**Strain along [111] under uniaxial stress required for a given Fermi velocity of AlNi (CsCl type)**

Target: a Fermi velocity of 7.272 ×10⁵ m/s for AlNi (CsCl type), within 0.006 ×10⁵ m/s. Variable: strain along [111] under uniaxial stress. Method: PBE in VASP 6.6.1. For this search, runs are limited to -1.5, 0, +1.5 and +3 %.

The search starts at 0 %, which gives 7.255 ×10⁵ m/s.

The value is too low. With a single run the direction is unknown, so a second run follows at -1.5 %, giving 7.272 ×10⁵ m/s.

This is within the tolerance of the target, and the search stops after two runs.